**Finding the pressure at which Y2HfTiO7 (Cm) reaches a chosen volume per atom**

The aim here is to find the pressure at which the volume per atom of Y2HfTiO7 (Cm) reaches 12.9 Å³, within 0.1 Å³. This is done with calculations using PBE in the unnamed code. No settings other than 0, 2.5, 5 and 10 GPa can be used in the calculations.

Starting at 10 GPa, the calculated value is 12.0 Å³. At this stage the value is too low. Since pressure lowers the volume per atom, the search moved to 2.5 GPa, and the calculation there gave 12.7 Å³. From the last two runs, a straight line would reach the target near 0.4 GPa. Since the nearest available setting is 0 GPa, the next run uses it and gives 12.9 Å³. This meets the target: at 0 GPa, the value is 12.9 Å³, after three runs in total.